The pressure is to be found at which NiSb (NiAs type) has a change in volume per atom of -3.592 %, within 0.400 %. Calculations are done with WC in Quantum ESPRESSO. No settings other than 5, 10, 15 and 20 GPa are available for runs.

The search begins at 15 GPa, which gives -8.805 %.

This lies below the target. For a second point, the run at 5 GPa gives -3.449 %.

The target is reached within the tolerance, and the search is stopped.

For exactly -3.592 %, interpolation gives about 5.27 GPa.